The aim is to find which of 12 crystals that contain cadmium has a band gap of 0.9 eV, within 0.1 eV. The band gap is calculated for one candidate at a time, with vdW-DF-C09 in SIESTA 5.4.2. The structures were not relaxed at the level used here. They were relaxed beforehand with r2SCAN. The table below gives the known mean atomic mass for every candidate.

```
candidate	mean atomic mass (u)
In2CdAg5 (I4/mmm)	110
Lu2CdS4 (spinel)	84
Cd7Pd3 (Im-3m)	111
MgZnCdO3 (Cmc2_1)	42
MgCd3S4 (Pm)	61
MgCdO2 (Pmmn)	42
In4CdP4Se (R3m)	77
Mg3Zn2CdO6 (Pm)	34
InCd3 (Cu3Au type)	113
In2Cd3Ag3 (Fmmm)	111
CdPt3 (Cu3Au type)	174
Cd3Se2S (Cm)	88
```

Among crystals that contain cadmium, a higher mean atomic mass mostly goes with a smaller band gap, as earlier results show. The search uses this to choose the next candidate.

1. The search starts with In2CdAg5, which gives 0.0 eV.
2. A result that is too low calls for a lower mean atomic mass. The candidate MgZnCdO3 has 42 u. It yields 1.0 eV.

The target was 0.9 eV, and this result lies within the tolerance. This crystal is therefore the one that was sought.